Using SIESTA at the PBEsol+D3(BJ) level, I search 8 crystals of space group P3m1 for a lattice parameter a of 4.221 Å, with a tolerance of 0.020 Å, calculating one candidate at a time. The mean atomic mass is already known for every candidate and is listed below.

| candidate | mean atomic mass (u) |
|---|---|
| MgZn3Se4 | 67 |
| CdPbTe2 | 144 |
| AlIn5N6 | 57 |
| Mg2ZnCdSe4 | 68 |
| Mg3Zn3Te5S | 78 |
| Al2GaSb2As | 74 |
| Zn3Pb3Te5S | 124 |
| Zn2CdHgS4 | 72 |

Among crystals of space group P3m1, a higher mean atomic mass has mostly gone with a larger lattice parameter a in earlier results, and I rely on this to choose among the candidates. I start with Mg3Zn3Te5S, whose lattice parameter a comes out as 4.315 Å. The value lies above the target, so I select Mg2ZnCdSe4, with a lower mean atomic mass of 68 u. I find 4.160 Å. A straight line through the last two results puts the target at a mean atomic mass of about 72 u. Of the remaining candidates, Zn2CdHgS4 (72 u) comes closest and gives 3.928 Å. With Zn2CdHgS4, the value moved away from the target. Evidently the mean atomic mass is not the only factor at play. With the result below the target, I move to Al2GaSb2As, whose mean atomic mass of 74 u is higher. The calculation gives 4.217 Å. I therefore take this crystal as the one I was looking for, since its result meets the target within the tolerance. In total I made four runs.